The question is which pressure brings the density of Zn2SeS (R3m) to 4.690 g/cm³, within 0.009 g/cm³. Calculations with PBE in SIESTA answer it. The set of possible settings is limited to 0, 1, 2 and 3 GPa.

Starting at 0 GPa yields 4.621 g/cm³.

The value so far is too low. It is known that pressure raises the density. This points to 1 GPa. The run there gave 4.691 g/cm³.

This meets the target of 4.690 g/cm³ within the tolerance. The search stops after two runs.